For 11 crystals that contain antimony, the basal-plane lattice thermal conductivity at 300 K is not yet known. The crystal that reaches 20.4 W/(m K), within 0.7 W/(m K), is located by calculating the candidates successively with PET-OMAD-S in UPET. Listed below is the transverse speed of sound of each candidate, as found in earlier calculations.

```
candidate            transverse speed of sound (km/s)
In6SbAs4P (P3m1)                                  1.9
Al6SbAs4P (P3m1)                                  3.0
Ga3In2Sb5 (R3m)                                   2.0
AlGa4Sb5 (I-4m2)                                  2.2
AlGaSbAs (R3m)                                    2.5
SrMg2Sb2 (P-3m1)                                  2.4
AlGaSbAs (P3m1)                                   2.5
Al3InSb2As2 (P-4m2)                               2.5
In4SbAsP2 (I-42m)                                 2.2
Ga2In5Sb7 (R3m)                                   1.9
AlGa2In2Sb5 (R3m)                                 2.1
```

Within crystals that contain antimony, earlier calculations show that a higher basal-plane lattice thermal conductivity at 300 K mostly accompanies a higher transverse speed of sound. Candidates are chosen with this in mind.

The first calculation concerns In6SbAs4P, and the result is 7.8 W/(m K).

Being too low, this result points to a crystal with a higher transverse speed of sound. The choice falls on SrMg2Sb2 (2.4 km/s), which yields 5.6 W/(m K).

The calculation for SrMg2Sb2 does not follow the rule of thumb, as the result moves away from the target. Other factors besides the transverse speed of sound are evidently involved, and further candidates are considered. As the result falls short of the target, the next candidate should have a higher transverse speed of sound. Al6SbAs4P, with 3.0 km/s, gives 28.3 W/(m K).

A lower transverse speed of sound is called for, as the last value was too high. For AlGaSbAs (R3m), with a transverse speed of sound of 2.5 km/s, the calculation gives 20.6 W/(m K).

Its value lies within the tolerance, and this crystal is accordingly the one that was sought. The search required four runs.